**Search among lead-doped crystals for a specified substitution energy**

Which of 13 lead-doped crystals has a substitution energy of 1.547 eV, to within 0.200 eV? Candidates are calculated one after another with PET-MAD-S 1.6 in UPET 0.3.1.

Previous calculations give the following values of the distance to the site's neighbours for the candidates.

\begin{tabular}{lrrr}
\hline
candidate & crystal structure & defect & mean distance to neighbours (Å) \\
\hline
HfTa2Nb3N6 & Amm2 & Pb-doped, cell of 24 atoms & 2.4479 \\
BaSrIn2O5 & Cc & Pb-doped, cell of 36 atoms & 2.7763 \\
La2BiO2 & I4/mmm & Pb-doped, cell of 25 atoms & 3.8850 \\
CaCuP & P6\_3/mmc & Pb-doped, cell of 24 atoms & 2.6415 \\
AlMoB & Cmcm & Pb-doped, cell of 30 atoms & 2.5534 \\
TlPt5Si & P4/mmm & Pb-doped, +2.25\% biaxial strain in the (001) plane, cell of 28 atoms & 2.9169 \\
Ga2In2AsP3 & R3m & Pb-doped, cell of 32 atoms & 2.6096 \\
Ti3Ga & P6\_3/mmc & Pb-doped, cell of 24 atoms & 2.9189 \\
Al4Ga2AsP5 & Cm & Pb-doped, cell of 36 atoms & 2.6071 \\
SrCaTi2O6 & I-42m & Pb-doped, cell of 40 atoms & 2.7700 \\
AlOs2W & Heusler & Pb-doped, cell of 32 atoms & 2.7530 \\
AlCu & C2/m & Pb-doped, cell of 30 atoms & 2.8583 \\
InCuSe2 & I-42d & Pb-doped, cell of 32 atoms & 2.8454 \\
\hline
\end{tabular}

Among lead-doped crystals, earlier results indicate that a larger distance to the site's neighbours mostly goes with a lower substitution energy. The choice of candidates follows this trend.

For the first candidate, Pb-doped SrCaTi2O6, the calculation yields 4.713 eV. With the value too high, Pb-doped TlPt5Si is chosen next for its larger distance to the site's neighbours of 2.9169 Å. The calculation returns -0.227 eV. A straight line through the last two results puts the target at a distance to the site's neighbours of about 2.8641 Å. Among the remaining candidates, Pb-doped AlCu comes nearest, with 2.8583 Å, and it gives 1.554 eV. The result is within the tolerance, and the search ends with this crystal.